## Matching a wanted interlayer binding energy within sheets that contain zirconium: a computational search

This search covers 8 sheets that contain zirconium and targets an interlayer binding energy of 0.3007 J/m² within 0.0030 J/m². The interlayer binding energy is calculated for each candidate in turn, with PBE+D3(BJ) in GPAW.

From earlier calculations, the candidates have the following values of layer spacing.

| candidate | form | layer spacing (Å) |
|---|---|---|
| ZrTe2 | turned 180°, Te over Te | 7.3463 |
| ZrTiBr2 | parallel, Br over a hollow | 9.3550 |
| ZrS2 | turned 180°, S over Zr | 5.8175 |
| ZrAsBr | parallel, As over As | 6.2421 |
| ZrSeS | turned 180°, S over S | 5.9866 |
| ZrTeSe | parallel, Te over Se | 7.1957 |
| ZrCl | turned 180°, Cl over Zr | 8.8736 |
| ZrBrN | parallel, Br over Zr | 9.7564 |

In earlier results for sheets that contain zirconium, candidates with a larger layer spacing were mostly those with a lower interlayer binding energy. This informs which one we try next.

The first result, for ZrCl, is 0.3242 J/m². To bring the value down, the search moves to a larger layer spacing and takes ZrBrN (9.7564 Å), which gives 0.3015 J/m². This is the crystal we were after, which completes the search.